For AuSn (NiAs type), the thickness of a film with (10-10) faces giving a mean nearest-neighbour distance of 2.7918 Å within 0.0009 Å is located with PBEsol calculations in the unnamed plane-wave code. Computations were restricted to 7.5, 11.3, 15 and 18.8 Å.

Starting at 11.3 Å, the result is 2.7877 Å.

Too low, but with one run the direction is unknown. A second run at 15 Å gives 2.7920 Å.

At 15 Å, the result of 2.7920 Å meets the target. The search took two runs.